### Net spin moment per atom among films with (001) faces

The candidates are 14 films with (001) faces. The goal is a net spin moment per atom of 1.3 μB, within 0.1 μB. We calculate the net spin moment per atom of one candidate after another, with PBEsol in the unnamed code.

Earlier calculations give the mean nearest-neighbour distance of each candidate. The table lists them.

| candidate | crystal structure | film | mean nearest-neighbour distance (Å) |
|---|---|---|---|
| Ni4Pt3Ru2(001) | – | 12 Å, Ru at the surface | 2.543 |
| GdScO3(001) | Pnma | 8.2 Å | 2.091 |
| CoCu(001) | P2/m | 6.1 Å | 2.408 |
| CoCu3(001) | Cmcm | 5.3 Å | 2.409 |
| LiCu2F5(001) | Cmcm | 4.9 Å | 1.873 |
| VInO3(001) | Pnma | 10.4 Å | 1.958 |
| Ni2Pt(001) | Immm | 15.5 Å | 2.507 |
| Sr2CrO4(001) | I4/mmm | 12.5 Å | 2.086 |
| VCr2As2I2(001) | C2/m | 12.2 Å | 2.550 |
| NbMnSi2(001) | P2_1 | 9.5 Å | 2.375 |
| FeNi(001) | Pmma | 12.9 Å | 2.437 |
| FeCo(001) | Imma | 4.0 Å | 2.338 |
| Fe2As(001) | P4/nmm | 11.5 Å | 2.383 |
| Ba2CuP2O8(001) | – | 13 Å, O at the surface | 1.736 |

Earlier results for films with (001) faces show that a larger mean nearest-neighbour distance mostly goes with a larger net spin moment per atom. We use this to choose. First candidate: Sr2CrO4(001). Result: 0.3 μB. This is too low, so we need a larger mean nearest-neighbour distance. Ni2Pt(001) has 2.507 Å. Its result is 0.6 μB. The value is too low. A larger mean nearest-neighbour distance should help, so we try VCr2As2I2(001) (2.550 Å). It gives 1.3 μB. This is the crystal we were looking for.